**Locating a wanted formation energy among crystals that contain tin**

The task is to find which of 9 crystals that contain tin has a formation energy of 0.6549 eV/atom, to within 0.0500 eV/atom. Calculations with rev-vdW-DF2 in Quantum ESPRESSO give the formation energy of one candidate at a time. Earlier calculations supply the mean nearest-neighbour distance for all candidates, and the table below lists them.

```
candidate          mean nearest-neighbour distance (Å)
SnPbSbF (Amm2)                                   2.871
BeSnTeC (R3m)                                    2.111
ZrSiSnC (P3m1)                                   2.335
CdSnS2 (P4mm)                                    2.643
Sn4Se3S (Pmm2)                                   2.909
GeSn4C3 (P3m1)                                   2.260
ReMoSn2S8 (P3m1)                                 2.509
TiPt2SnSe6S2 (Cm)                                2.475
ZrWSnSe6 (P3m1)                                  2.652
```

Earlier results indicate that, within crystals that contain tin, the formation energy is mostly lower where the mean nearest-neighbour distance is larger. This trend guides the selection.

A calculation for ZrSiSnC, the first candidate, yields 0.2413 eV/atom.

The value lies below the target, and BeSnTeC, with a smaller mean nearest-neighbour distance of 2.111 Å, comes next. The calculation yields 0.6319 eV/atom.

With this result, the search has found the crystal it looks for.